Runs with PBEsol in VASP are used to find the share of B replaced by Al at which BN (zinc blende) has a heat capacity at 300 K of 12.70 J/(K·mol of atoms), to within 0.40 J/(K·mol of atoms). Calculations are available only at the following settings: 0, 25, 50, 75 and 100 %.

A first calculation at 0 % gives 8.10 J/(K·mol of atoms). The first run was made at a setting at one end of the range, and its value was too low, so only settings on one side remain. The next run therefore uses 50 %, which gives 12.94 J/(K·mol of atoms). This value is acceptable, being within the tolerance, and the search concludes with two runs in all.